## Screening crystals of three elements for a given elastic constant C44

To find which of 9 crystals of three elements has an elastic constant C44 of 69.7 GPa within 4.0 GPa, we run PET-OMAD-S calculations in UPET 0.3.1, one candidate at a time. For reference, the following table lists the formation energy of each candidate, taken from earlier calculations.

| candidate | formation energy (eV/atom) |
|---|---|
| SnPb2S3 (P-3m1) | -0.521 |
| TiNbC2 (I4_1/amd) | -0.823 |
| LuInN2 (P4/mmm) | -0.710 |
| Ga5SbAs4 (I-4m2) | -0.260 |
| ScAl3N4 (Pm-3m) | -1.418 |
| Ga2InBi3 (P3m1) | 0.067 |
| LiIn2Ir (Heusler) | -0.325 |
| Ga4PN3 (P-43m) | -0.363 |
| MgZn2Te3 (P3m1) | -0.531 |

For crystals of three elements, a higher formation energy has mostly gone along with a lower elastic constant C44 in earlier results. That trend guides which candidate to try.

1. Starting with Ga4PN3, the calculation gives 102.0 GPa.
2. With the result above the target, we try Ga5SbAs4, whose formation energy of -0.260 eV/atom is higher. Its result is 46.0 GPa.
3. The last two results, joined by a straight line, suggest a formation energy of about -0.304 eV/atom. The closest remaining match is LiIn2Ir, with -0.325 eV/atom, giving 70.4 GPa.

This crystal fits the target of 69.7 GPa, which ends the search.